Here is how I found the pressure at which CuAgSn (I4mm) has a density of 10.3 g/cm³, to within 0.1 g/cm³. All runs were done with r2SCAN in GPAW. Bear in mind that the calculations can be set up at 0, 4, 8 and 16 GPa and at no other settings.

My starting point was 0 GPa, and the result there was 9.0 g/cm³.
Since the value was too low and pressure raises the density, the sensible next step was 8 GPa. It gave 9.7 g/cm³.
From a linear estimate based on the last two runs, the target should lie near 14.9 GPa, so I went to the nearest available setting, 16 GPa, and got 10.3 g/cm³.
Since this lies within the tolerance, the search was complete after three runs.